**Searching crystals of space group P3m1 that contain sulfur for a wanted band gap**

Out of 11 crystals of space group P3m1 that contain sulfur, we want the one with a band gap of 2.60 eV, within 0.10 eV. Calculations use LDA in GPAW 26.7.0 and treat one candidate at a time. Keep in mind that the geometries come from a PBEsol relaxation carried out beforehand.

Below is the mean atomic mass of each candidate, known before the search starts.

| candidate | mean atomic mass (u) |
|---|---|
| Mg4Se3S | 46 |
| Hg5PbS6 | 117 |
| Cd5PbS6 | 80 |
| Zn2Be2SeS3 | 40 |
| MgZn5Te3S3 | 69 |
| ZnBe3Se2S2 | 39 |
| Cd6Te2SeS3 | 92 |
| Cd2HgTeS2 | 103 |
| HgPb3Te3S | 155 |
| Hg2TeS | 140 |
| Be3CdSeS3 | 39 |

Earlier results for crystals of space group P3m1 that contain sulfur show that those with a higher mean atomic mass mostly have a smaller band gap. We use this to decide which candidate to try next. Starting with Zn2Be2SeS3, we find a band gap of 2.78 eV. The value exceeds the target, so Mg4Se3S, with a higher mean atomic mass of 46 u, comes next and gives 2.54 eV. The search ends here, since this is the crystal we wanted.